For GaIn2As2P (Imm2), the biaxial strain in the (100) plane giving a density of 4.96 g/cm³ within 0.01 g/cm³ is located with MACE-MPA-0 calculations in MACE. Only 0, +0.5, +1 and +1.5 % are supported as settings for new runs.

The calculation at +1.5 % yields 4.90 g/cm³.

It is known that stretching a crystal usually lowers its density. With the current value too low, +0.5 % was therefore chosen next, and 4.96 g/cm³ was obtained. This is within the tolerance, and the search ends.